## Which share of Zn replaced by Cu gives ZnS (zinc blende) the right lattice parameter a

So, for ZnS (zinc blende): which share of Zn replaced by Cu brings its lattice parameter a to 5.36 Å, to within 0.01 Å? We'll work it out with PBEsol, using VASP. We can only run it at 0, 25, 75 and 100 %, so those are the settings to pick from.

Starting at 25 %, we get 5.30 Å.
We're under the target. To see which way things go, we try 100 %, and that gives 5.13 Å.
The last step went the wrong way, so we try 0 %, on the other side. It gives 5.36 Å.
That's within the tolerance of the target, so we can stop here.